Using VASP 6.6.1 with r2SCAN, we calculate the effective hole mass of 15 crystals of three elements, one at a time, until one reaches 1.5 mₑ within 0.1 mₑ. The crystal structures were relaxed beforehand with PBEsol.

The table below lists the minimum direct gap for every candidate, taken from earlier calculations.

| candidate | minimum direct gap (eV) |
|---|---|
| SiPb2Se4 (P2_1/c) | 1.8 |
| MgZn4O5 (R3m) | 1.4 |
| YInN2 (R-3m) | 1.7 |
| MgTa2O6 (P4_2/mnm) | 3.4 |
| GeSn3O8 (C2/m) | 1.6 |
| Al5Sb2P3 (I-4m2) | 1.2 |
| Al2GaSb3 (I-4m2) | 1.1 |
| Al3GaSe6 (R3) | 1.4 |
| TiSiO4 (Pmn2_1) | 2.1 |
| AlInO3 (R3c) | 3.1 |
| Cs2IF (P4/mbm) | 3.8 |
| Al3Sb2As (P3m1) | 0.8 |
| Y5GaN6 (P-6m2) | 1.4 |
| SiGeO4 (I4_1/amd) | 2.9 |
| NaLiCl2 (P4/mmm) | 6.5 |

Earlier results for crystals of three elements show that those with a larger minimum direct gap mostly have a larger effective hole mass, which guides our choice among them.

The first result, for YInN2, is 0.4 mₑ.

The value is too low, and MgTa2O6, having a larger minimum direct gap of 3.4 eV, is therefore examined. It gives 1.9 mₑ.

The last two results point, on a straight line, to a minimum direct gap of about 2.9 eV. The nearest remaining crystal is SiGeO4, with 2.9 eV, giving 1.5 mₑ.

That matches the target of 1.5 mₑ, so this is the crystal sought.